Searching among crystals that contain manganese for a prescribed Debye temperature

Among 12 crystals that contain manganese, a crystal with a Debye temperature of 633.95 K within 10.00 K is sought. The candidates are calculated one after another with MACE-MPA-0 in MACE 0.3.16.

Values of the mean nearest-neighbour distance are available from earlier calculations for all candidates and are collected in the table below.

```
candidate    structure  mean nearest-neighbour distance (Å)
MnB2            P6/mmm                               1.8786
MnCo2Sb        Heusler                               2.5952
MnAlFeNi         F-43m                               2.4880
Mn7Co             Cmmm                               2.4268
MnFeCo5Pt         Pmmm                               2.4931
MnFe3Ni5Pt3       Pmmm                               2.5364
NaLiMn2O4         P2/m                               2.0494
MnFe2Ni5Pd4       Pmm2                               2.5692
CaMnPBr         P4/mmm                               2.7013
Sr2MnAlO5F        Pmmm                               2.0658
MnCoNiPd          Pmm2                               2.5169
Mn2Ni4AuPd        Pmmm                               2.6214
```

Earlier results indicate that, within crystals that contain manganese, the Debye temperature mostly falls as the mean nearest-neighbour distance rises: those with a larger mean nearest-neighbour distance have a lower Debye temperature. The search was directed on this basis.

1. A value of 915.03 K is found for the first candidate, MnB2.
2. This result is too high, so a crystal with a larger mean nearest-neighbour distance is taken next: Mn7Co, with a mean nearest-neighbour distance of 2.4268 Å. It gives 444.63 K.
3. The value is too low, and Sr2MnAlO5F, having a smaller mean nearest-neighbour distance of 2.0658 Å, is therefore examined. It gives 629.93 K.

This crystal is therefore the one that was sought, and the search was concluded after three runs.